We search 10 crystals that contain bromine for a minimum direct gap of 3.39 eV within 0.09 eV, computing one candidate at a time with LDA in Elk. A separate PBE relaxation fixed the crystal structures before this step.

For each candidate you already know the mean atomic mass, as listed here.

<table>
<tr><th>candidate</th><th>mean atomic mass (u)</th></tr>
<tr><td>MoTeBr (F-43m)</td><td>101</td></tr>
<tr><td>Li4BrCl3 (Cmmm)</td><td>27</td></tr>
<tr><td>Cs3IBr2 (P-6m2)</td><td>114</td></tr>
<tr><td>Cs2IBr (R-3m)</td><td>118</td></tr>
<tr><td>NaLiBrCl (R3m)</td><td>36</td></tr>
<tr><td>Cs2BrCl (R-3m)</td><td>95</td></tr>
<tr><td>TlBr (rock salt)</td><td>142</td></tr>
<tr><td>Ba3CaBr8 (Pm-3m)</td><td>91</td></tr>
<tr><td>Li6BrClO2 (P4/mmm)</td><td>19</td></tr>
<tr><td>KBr (rock salt)</td><td>60</td></tr>
</table>

Past results for crystals that contain bromine guide the search. In these crystals a higher mean atomic mass mostly means a smaller minimum direct gap.

1. The search begins with Li4BrCl3. The calculation yields a minimum direct gap of 5.10 eV.
2. The value is too high. Next is Ba3CaBr8, whose mean atomic mass of 91 u is higher, and the result is 3.56 eV.
3. The result lies above the target. You move to a higher mean atomic mass and pick Cs2BrCl (95 u), which yields 4.03 eV.
4. With Cs2BrCl, the value moves the wrong way. The mean atomic mass does not tell the whole story, so you keep searching. To bring the value down, you take Cs3IBr2, with a higher mean atomic mass (114 u), and obtain 3.35 eV.

That matches the target of 3.39 eV, and the search ends after four runs.